This part looks for the strain along [001] under uniaxial stress that gives ScAlInN3 (Imm2) a band gap of 1.93 eV, within 0.01 eV. All runs use PBEsol in GPAW 26.7.0. The settings we can compute are limited to -1.5, -1, -0.5 and 0 %.

The starting point is 0 %, with a result of 1.89 eV. A first run at the outermost setting gave a value that was too low. The only way to go from there is toward the other end, so we tried -1 % next and got 1.97 eV. Following a straight line through the last two runs, the target falls at about -0.50 %. So the next run is at -0.5 %, the nearest available setting, giving 1.93 eV. That is inside the tolerance for a target of 1.93 eV, so we stop after three runs.